Calculations in SIESTA with RPBE are used here. They should find the biaxial strain in the (001) plane at which NbVCN (P4/mmm) reaches a density of states near the Fermi level of 0.590 states/eV per atom, within 0.007 states/eV per atom. Structure relaxation was done separately, with PBEsol. Each run must use one of the listed settings. These are -2.4, -1.2, 0, +1.2 and +2.4 %.

We start at +2.4 %. The result is 0.620 states/eV per atom. The first run used the setting at one end of the range. Its result was too high. Only settings on one side remain, so +1.2 % comes next. It gives 0.591 states/eV per atom. This is within the tolerance. The search ends.